Search over thickness of a film with (10-10) faces for a target ionisation energy in ZnSe (wurtzite)

This entry records the search for the thickness of a film with (10-10) faces at which the ionisation energy of ZnSe (wurtzite) reaches 6.375 eV, within 0.004 eV. Each run is an HSE06@PBE calculation performed in GPAW 26.7.0. The calculations start from structures that had already been relaxed at the PBE level. Calculations are available only at the following settings: 3.5, 7, 10.5 and 14 Å.

At 7 Å, the initial calculation yields 6.408 eV. As the result exceeds the target and the direction of change is not yet known, a further run follows at 14 Å, giving 6.365 eV. Since the target falls between the values obtained at 7 Å and 14 Å, an intermediate setting, 10.5 Å, is tried next. The result is 6.375 eV. This lies within the tolerance around the target of 6.375 eV, and the search ends after three runs.